We look for the strain along [100] under uniaxial stress that brings the volume per atom of Sr2HfTiO6 (P4/mmm) to 12.845 Å³ within 0.010 Å³, using PBEsol in VASP 6.6.1. Only -2, -1, 0, +1 and +2 % are available as settings for the runs.

We start at 0 % and obtain 12.784 Å³. We know that stretching a crystal usually gives it more volume. With the current value too low, this points to +2 %, which yields 12.911 Å³. The linear estimate from the last two runs points to about +1.0 %. We run at +1 %, the closest available setting, and obtain 12.846 Å³. We accept this result, since it falls within the tolerance around the target 12.845 Å³. The search ends after three runs.

Here are all the runs from the steps above, listed in the order in which they run.

```json
[
  {"strain (%)": 0, "volume per atom (Å³)": 12.784},
  {"strain (%)": 2, "volume per atom (Å³)": 12.911},
  {"strain (%)": 1, "volume per atom (Å³)": 12.846}
]
```